Finding the strain along [001] under uniaxial stress that gives Al8CuPtIr2 (C222) the wanted density

To find the strain along [001] under uniaxial stress that brings the density of Al8CuPtIr2 (C222) to 7.576 g/cm³, within a tolerance of 0.007 g/cm³, a sequence of MACE-MPA-0 calculations was run with MACE. Calculations are available only at -1.2, 0, +1.2 and +2.4 %, so the answer has to be drawn from these settings.

Starting at 0 %, one obtains 7.555 g/cm³. The result so far was too low, and since stretching a crystal usually lowers its density, the next run used -1.2 %, which gave 7.592 g/cm³. Although the neighbouring settings -1.2 % and 0 % bracket the target of 7.576 g/cm³, neither result lies within the tolerance, so no setting meets the requirement. Of the two, -1.2 % comes closest with 7.592 g/cm³, and linear interpolation places the target at about -0.7 %.